### Which strain along [100] under uniaxial stress gives Ge2Sn2Se3S (Pm) the wanted minimum direct gap

At which strain along [100] under uniaxial stress does the minimum direct gap of Ge2Sn2Se3S (Pm) reach 0.82 eV, within 0.01 eV? rev-vdW-DF2 calculations in Quantum ESPRESSO 7.5 answer this. Only the settings -2.4, -1.2, 0, +1.2 and +2.4 % can be computed.

Run one, at 0 %: 0.88 eV. Above the target, and with one run the way to go is unclear. The run at +1.2 % gives 0.91 eV. The linear estimate from the last two runs is about -2.4 %. The closest setting available is -2.4 %, which gives 0.82 eV. This matches the target within the tolerance. The search ends here, after three runs.